Finding the biaxial strain in the (0001) plane that gives Al2GaInO6 (R3) a desired density

The question addressed here is at which biaxial strain in the (0001) plane the density of Al2GaInO6 (R3) reaches 5.496 g/cm³, within 0.005 g/cm³, and it is answered by MACE-MPA-0 calculations in MACE 0.3.16. Calculations are available only at -0.5, 0, +0.5 and +1 %, so the answer can be given only in terms of these settings.

The first setting tried is 0 %, which gives 5.569 g/cm³. It is established that stretching a crystal usually lowers its density. As the value found up to this point is too high, the search continued at +0.5 %, where the calculation gave 5.533 g/cm³.

From a straight line through the last two results, the target should be reached at about +1.01 %, and the run at the nearest available setting, +1 %, yields 5.497 g/cm³. This falls within the tolerance around the target of 5.496 g/cm³, so the search closes after three runs.

For reference, the table that follows lists every run discussed so far, arranged in the sequence in which it was performed.

```
strain (%)  density (g/cm³)
0                     5.569
0.5                   5.533
1                     5.497
```